### How to tune the Fermi velocity of FeNi2Pt (P-6m2) through the strain along [1-100] under uniaxial stress

For FeNi2Pt (P-6m2), we want to find the strain along [1-100] under uniaxial stress at which the Fermi velocity comes to 2.78 ×10⁵ m/s, within 0.01 ×10⁵ m/s. We answer this with calculations using AM05 in VASP. The crystal structures used here were relaxed beforehand with a different method, PBE. Only the following settings are open to us for calculations: -2.4, -1.2, 0, +1.2 and +2.4 %. Any answer must come from one of these.

We begin at 0 %. This first run gives 2.92 ×10⁵ m/s. We are too high so far. A single run does not show which way to go, so a second run at +1.2 % is needed. It gives 2.86 ×10⁵ m/s.

If we draw a straight line through the last two results, it meets the target at roughly +2.8 %. We take the closest available setting, +2.4 %, and get 2.79 ×10⁵ m/s. This is close enough to the target of 2.78 ×10⁵ m/s, so the search ends after three runs.